The aim is to find the share of O replaced by Se at which the lattice parameter c of Sr2TiO4 (I4/mmm) reaches 16.596 Å, within 0.200 Å. This is determined by calculations with MACE-MPA-0 in MACE. Calculations can be carried out only at the following settings: 0, 2.78, 5 and 12.5 %.

A first calculation at 0 % gives a value of 12.708 Å. The value from the first run was too low, and that run already used an extreme setting. So the search can only go one way. 2.78 % comes next and gives 12.924 Å.

The previous step fell short of the target in the correct direction. A run further on, at 12.5 %, yields 16.716 Å. This result lies within the tolerance, and the search ended. Interpolation between the runs places exactly 16.596 Å at about 12.19 %.